At which pressure does the change in volume per atom of VSi5C6 (P-4m2) come to −3.2 %, within 0.1 %? This is answered by PBEsol calculations carried out in Quantum ESPRESSO. Only 2.5, 5, 7.5 and 10 GPa are supported as settings for new runs.

Starting at 10 GPa, the result is −4.1 %.

With the end of the range already tried and found too low, the remaining settings all lay on one side. Of these, 7.5 GPa was chosen next. It gave −3.2 %. With this, −3.2 % is matched within the tolerance after two runs, and the search is closed.